# Screening crystals that contain selenium for a chosen Debye temperature

Among 12 crystals that contain selenium, we look for a Debye temperature of 467.13 K within 7.00 K. Candidates are run one after another, with r2SCAN in GPAW. We already have the volume per atom of every candidate from earlier calculations. The table shows them.

| candidate | volume per atom (Å³) |
|---|---|
| ZnHgSeS (P3m1) | 24.3 |
| Ga2TeSe2 (I4_1md) | 29.1 |
| Al2CuAsSe2 (I-4m2) | 22.1 |
| GeSnSe2 (P4/mmm) | 24.7 |
| MgSe (wurtzite) | 26.3 |
| Na2CdSnSe3S (Cm) | 29.5 |
| Hg2TeSe (R3m) | 32.6 |
| Cd2TeSe (P3m1) | 31.8 |
| Zn2CdSe3 (P3m1) | 24.5 |
| ZnCdTeSe (Pmm2) | 28.4 |
| BeSe (wurtzite) | 17.3 |
| Sn3TeSeS (P3m1) | 28.3 |

For crystals that contain selenium, those with a larger volume per atom mostly have a lower Debye temperature. We use this to choose the next candidate.

First candidate: MgSe, with 258.80 K. That falls short. A smaller volume per atom should help, so we take BeSe with 17.3 Å³. It yields 462.41 K. This is the crystal we wanted. We stop here.